We sought the biaxial strain in the (0001) plane at which the Fermi velocity of PtSe2 (CdI2 type) reaches 4.612 ×10⁵ m/s within 0.030 ×10⁵ m/s, using LDA calculations in FLEUR MaX-R8.1. The structures entering these calculations had been optimized with PBE+D3(BJ). Calculations are available only at the following settings: -3, -2, -1 and 0 %.

At 0 %, the calculation gives 4.819 ×10⁵ m/s.

A value above the target at the limiting setting restricted the search to the settings on the opposite side. Accordingly, −1 % was chosen for the second run, and it gave 4.698 ×10⁵ m/s.

A linear estimate from the last two results places the target near −1.7 %. At the closest available setting, −2 %, we obtain 4.555 ×10⁵ m/s.

The search ends without a setting that meets the tolerance. The target of 4.612 ×10⁵ m/s falls between the results obtained at −2 % and −1 %, which are adjacent among the available settings. The nearest value, 4.555 ×10⁵ m/s, belongs to −2 %. A straight line between the two results would reach the target at about −1.6 %.

All of the calculations discussed in this section are listed below in the order of execution.

| strain (%) | mean Fermi velocity (×10⁵ m/s) |
|---|---|
| 0 | 4.819 |
| −1 | 4.698 |
| −2 | 4.555 |